At what biaxial strain in the (001) plane does the volume per atom of SiGe7 (P-4m2) reach 22.927 Å³, within 0.030 Å³? Calculations with MACE-MPA-0 in MACE were used to find out. Calculations are available only at the following settings: -2.4, -1.6, -0.8 and 0 %.

At -2.4 %, the starting point, the result is 22.340 Å³. The value so far is too low. Since stretching a crystal usually gives it more volume, the next setting to try is -0.8 %, which gives 22.718 Å³. A straight-line estimate through the last two runs lands at about +0.08 %. Since 0 % is the nearest available setting, that was run next, giving 22.908 Å³. The search is finished: the result lies within the tolerance, reached in three runs.